Calculations with PBE+D3(BJ) in GPAW 26.7.0 are made one candidate at a time, to find which of 14 crystals of three elements has a minimum direct gap of 2.2 eV, within 0.2 eV.

The table below lists the mean nearest-neighbour distance of each candidate, taken from earlier calculations.

| candidate | structure | mean nearest-neighbour distance (Å) |
|---|---|---|
| AlH3O3 | P2_1/c | 1.11 |
| ZnCd3Se4 | P-43m | 2.53 |
| Ge2CO2 | I-4m2 | 1.85 |
| MgGeO3 | P4mm | 1.87 |
| In3AsP2 | I-4m2 | 2.57 |
| MgSbSe3 | R-3 | 2.56 |
| Bi4Te5Se | Pm | 3.04 |
| SnPb3O4 | Pm | 2.21 |
| ZrSeS | P2_1/m | 2.59 |
| InAuBr4 | C2/m | 2.72 |
| CdHgI4 | P-4m2 | 2.83 |
| ZnGeAs2 | I-42d | 2.45 |
| Ga3InSe4 | Cm | 2.50 |
| BaCO3 | R3m | 1.59 |

Guided by earlier results for crystals of three elements, the search relies on the finding that those with a larger mean nearest-neighbour distance mostly show a smaller minimum direct gap.

A calculation for SnPb3O4 opens the search and yields 1.6 eV.

Since the value is below the target, MgGeO3 follows, its mean nearest-neighbour distance of 1.87 Å being smaller. It returns 2.3 eV.

This is the crystal the search was looking for, found after two runs.